Out of 12 crystals that contain platinum, I want one whose bulk modulus comes to 211 GPa within 7 GPa. The calculations use r2SCAN+rVV10 in VASP 6.6.1, and I do them for one candidate at a time.

For each candidate, the mean nearest-neighbour distance is known from earlier calculations:

\begin{tabular}{lr}
\hline
candidate & mean nearest-neighbour distance (Å) \\
\hline
PtS2 (P6\_3mc) & 2.388 \\
PtS2 (CdI2 type) & 2.390 \\
PtSnSe2S2 (P3m1) & 2.535 \\
CdPt3 (Cu3Au type) & 2.828 \\
Nb3Pt (Pm-3n) & 2.668 \\
PtSnS4 (P3m1) & 2.476 \\
Nb6AuPt (Pm-3) & 2.650 \\
PtTe2 (CdI2 type) & 2.705 \\
AlPt (CsCl type) & 2.650 \\
ScPt3 (Cu3Au type) & 2.809 \\
PtTeSe (P3m1) & 2.608 \\
PtSe2 (CdI2 type) & 2.518 \\
\hline
\end{tabular}

Earlier results for crystals that contain platinum show that those with a larger mean nearest-neighbour distance mostly have a higher bulk modulus. I used this to guide the choice.

First run: Nb3Pt, giving 222 GPa. The value lies above the target, which points to a smaller mean nearest-neighbour distance. The next candidate is Nb6AuPt, with 2.650 Å, and it yields 212 GPa. That is within tolerance of the target, so this is the crystal the search was for.